The aim is to find the biaxial strain in the (001) plane at which TaNb2N3 (Cm) has a volume per atom of 11.388 Å³, to within 0.040 Å³. Each trial setting is calculated with PBE using VASP. Runs are available at -1.5, 0, +1.5 and +3 % and at no other settings.

At -1.5 %, the starting point, the calculation yields 10.706 Å³.

The value obtained so far is too low. Since stretching a crystal usually gives it more volume, the next run uses 0 %, which gives 10.935 Å³.

Drawing a straight line through the last two points puts the target near +3.0 %. We run the closest available setting, +3 %, and obtain 11.410 Å³.

This is within the tolerance, so the search is complete.